Which of 13 crystals that contain cadmium has a formation energy of −1.2278 eV/atom, within 0.0500 eV/atom? Calculations with rev-vdW-DF2 in VASP are run for one candidate at a time.

The starting point is the mean nearest-neighbour distance of each candidate, taken from earlier calculations. The table lists them.

| candidate | mean nearest-neighbour distance (Å) |
|---|---|
| CdSn2O3 (Cmme) | 2.2014 |
| Zn2Cd3Sn3O8 (P4mm) | 2.1638 |
| Mg5CdS6 (Cmm2) | 2.5886 |
| CdSiAsBr (P3m1) | 2.6037 |
| CdSe (rock salt) | 2.8514 |
| ZnCdSeS (R3m) | 2.4249 |
| CdAg2GeTe4 (I-42m) | 2.7084 |
| BeCdH2F2 (Cmmm) | 1.5869 |
| CdSiF6 (P4/mmm) | 1.8489 |
| InCd (CsCl type) | 3.1958 |
| CdPb5S6 (Cmm2) | 2.8016 |
| CdTe2C (R3m) | 2.4090 |
| LiCd2P2 (I4/mmm) | 2.6931 |

Among crystals that contain cadmium, the mean nearest-neighbour distance and the formation energy mostly rise together, according to earlier results. The search uses this relation.

The search starts with ZnCdSeS, which gives −0.6958 eV/atom. Since the result is too high, a candidate with a smaller mean nearest-neighbour distance is chosen. CdSn2O3 has a mean nearest-neighbour distance of 2.2014 Å and gives −1.2306 eV/atom. This crystal is therefore the one sought, and the search ends.